## Searching crystals of space group Amm2 for a target minimum direct gap

Which of 9 crystals of space group Amm2 has a minimum direct gap of 0.77 eV, within 0.08 eV? The minimum direct gap is calculated with r2SCAN+rVV10 in the unnamed plane-wave code for one candidate at a time. Relaxation of the crystal structures had been done with rVV10 before the present calculations.

The candidates and their known mean atomic masses are as follows.

| candidate | mean atomic mass (u) |
|---|---|
| Sn2SeS | 87.1 |
| AlB2N3 | 15.1 |
| Pb2SeS | 131.4 |
| AlBP2 | 24.9 |
| AlBN2 | 16.5 |
| ScB2N3 | 18.1 |
| Ge2SeS | 64.1 |
| Cd2SeS | 84.0 |
| AlBAs2 | 46.9 |

Since earlier results for crystals of space group Amm2 mostly pair a higher mean atomic mass with a smaller minimum direct gap, the candidates are chosen accordingly. First, Ge2SeS is calculated. Its minimum direct gap comes out as 1.04 eV. Too high a result calls for a higher mean atomic mass. The choice falls on Cd2SeS, whose mean atomic mass is 84.0 u, and it gives 0.98 eV. Since the value is too high, Sn2SeS is chosen next for its higher mean atomic mass of 87.1 u. It yields 0.77 eV. It is thus the crystal that was looked for.